## Biaxial strain in the (001) plane needed for a target electronic permittivity of Si3N4 (I-43d)

Task: set the biaxial strain in the (001) plane so that the electronic permittivity of Si3N4 (I-43d) is 4.77, within 0.01. Method: PBE. Program: VASP. Only the settings 0, +1, +2 and +3 % can be computed.

The search starts at +3 %. The result is 4.80.

The value from the first run is too high. That run used an extreme setting, so only one direction is left. We take +2 % next. The result is 4.75.

No setting meets the tolerance. The neighbouring settings +2 % and +3 % give results on either side of 4.77. Neither is close enough. The closest is +2 %, with 4.75. A straight line between the two results reaches 4.77 at about +2.4 %.